At which pressure does the volume per atom of Al8C3N4 (R-3m) reach 10.75 Å³, within 0.03 Å³? Calculations with PBEsol in Quantum ESPRESSO 7.5 answer this. The data set covers 0, 2.5, 5 and 10 GPa and no other settings.

Run 1 is at 0 GPa. The result is 11.04 Å³. The last value was too high. It is known that pressure lowers the volume per atom. The next run therefore uses 5 GPa, and the result is 10.75 Å³. This matches the target of 10.75 Å³ within the tolerance. The search stops after two runs.